Goal: find the biaxial strain in the (010) plane at which Si6GeC5 (Cm) has a density of 3.80 g/cm³ (±0.01 g/cm³). All runs used PET-OMAD-S in UPET 0.3.1. Runs are only available at -4.5, -3, -1.5 and 0 %.

I started at 0 % and got 3.56 g/cm³. So far the result is too low. Because stretching a crystal usually lowers its density, the setting moves to −1.5 %, which gives 3.64 g/cm³. A linear estimate from the last two runs points to about −4.5 %, so I ran the nearest setting, −4.5 %: 3.80 g/cm³. That meets the target of 3.80 g/cm³ within the tolerance, so no further runs are needed.